Which share of Ba replaced by Sr gives Ba5Ta2Nb2O15 (P-3m1) a lattice parameter c of 11.5746 Å, to within 0.0080 Å? Runs with PBEsol in VASP settle the question. You can run the calculation only at 0, 40, 60, 80 and 100 %.

At 40 %, the first calculation yields 11.6610 Å. This lies too high. To learn which way the value moves, a second run at 60 % follows, giving 11.5919 Å. The value moved toward the target but did not reach it. You continue to 80 % and get 11.5730 Å. The run at 80 % gives 11.5730 Å, close enough to 11.5746 Å. You stop here after three runs.